Calculations with AM05 in VASP 6.6.1 were performed for one candidate at a time, in order to identify among 10 crystals that contain phosphorus one whose minimum direct gap is 4.90 eV, within 0.04 eV. The crystal structures had previously been relaxed with r2SCAN. Known values of mean atomic mass for the candidates are given in the table.

```
candidate   structure  mean atomic mass (u)
AlIn5P6            Cm                  65.6
CdP4           P2_1/c                  47.3
AlB3PN3            Cm                  16.6
Y2ZnP2Br2         R3m                  66.4
Al5AsP3N         Imm2                  31.7
ScPO4        I4_1/amd                  23.3
Ga5AsP3N         Imm2                  53.0
Al3CuP2Se2      P-4m2                  45.5
In3AsP2         P-4m2                  80.2
Ga3AsP2         P-4m2                  57.7
```

The selection was guided by earlier results for crystals that contain phosphorus, in which a higher mean atomic mass is mostly accompanied by a smaller minimum direct gap.

A value of 0.23 eV was obtained for the first candidate, In3AsP2.

Too low a result led to the choice of a crystal with a lower mean atomic mass, namely ScPO4 (23.3 u), which yielded 4.87 eV.

Since the result corresponds to the target of 4.90 eV, this crystal was taken as the one sought.